## Search over the share of P replaced by As for a target Debye temperature in In2SbP (P3m1)

The target is a Debye temperature of 211.0 K ± 0.8 K for In2SbP (P3m1). The share of P replaced by As is varied and each setting is evaluated with PET-OMAD-S in UPET. Calculations are available only at the following settings: 0, 33.3, 66.7 and 100 %.

The search starts at 100 %, giving 198.4 K. With the first result, obtained at the end of the range, lying below the target, the remaining candidates all lie on one side. 33.3 % follows and yields 210.9 K. With this result inside the tolerance, the search concludes after two runs.